The goal is a minimum direct gap of 3.04 eV, within 0.05 eV, for Zn2TeSe (P3m1). The setting to adjust is the thickness of a film with (11-20) faces, and each run uses HSEsol in VASP. Before these calculations, the structures had been relaxed with another method, PBEsol. Runs can only be set up at the following settings: 4.1, 6.2, 8.3 and 10.3 Å.

The search begins at 4.1 Å, which gives 3.63 eV. Since the starting setting was an extreme one and its result came out too high, the search can only move in one direction. Trying 8.3 Å gives 2.83 eV. The runs at 4.1 Å and 8.3 Å bracket the target. Between them, at 6.2 Å, the result is 3.03 eV. Since this is within the tolerance, no further runs are needed. In total the search took three runs.